**Locating a crystal with a specified mean nearest-neighbour distance among crystals of the CsCl type**

Among 13 crystals of the CsCl type, a crystal with a mean nearest-neighbour distance of 2.48 Å, within 0.02 Å, was sought. Candidates were calculated one after another with optB86b-vdW in VASP.

For all candidates, the mean atomic mass had already been established. It is listed below.

```
candidate  mean atomic mass (u)
KBr                        59.5
FePd                       81.1
AlNi                       42.8
FeNi                       57.3
ZnCu                       64.5
ZnNi                       62.0
WMo                       139.9
ScAg                       76.4
MnCo                       56.9
TiCo                       53.4
ZnAu                      131.2
BePd                       57.7
ReW                       185.0
```

In selecting candidates, I relied on the trend found earlier for crystals of the CsCl type: those with a higher mean atomic mass mostly showed a larger mean nearest-neighbour distance.

1. The first candidate was ZnCu, whose mean nearest-neighbour distance came out as 2.55 Å.
2. To bring the value down, the search moved to a lower mean atomic mass: TiCo, with 53.4 u, gave 2.55 Å.
3. This was too high, so a crystal with a lower mean atomic mass was tried next: AlNi, with a mean atomic mass of 42.8 u. It gave 2.49 Å.

This was the crystal that had been sought, and the search ended there.